# The biaxial strain in the (001) plane at which Zn3CdO4 (Amm2) reaches a given volume per atom

To find the biaxial strain in the (001) plane at which Zn3CdO4 (Amm2) has a volume per atom of 13.513 Å³ (within 0.008 Å³), calculations were run with PBE using ABINIT. Within this data set, results can only be looked up at 0, +1.5, +3 and +4.5 %.

The first run, at +1.5 %, gives 13.439 Å³. We know that stretching a crystal usually gives it more volume. With the value so far too low, the next run is placed at +3 %. It gives 13.488 Å³.

That moved toward the target without reaching it. Going further, to +4.5 %, gives 13.516 Å³. This is within the tolerance, and the search ends after three runs.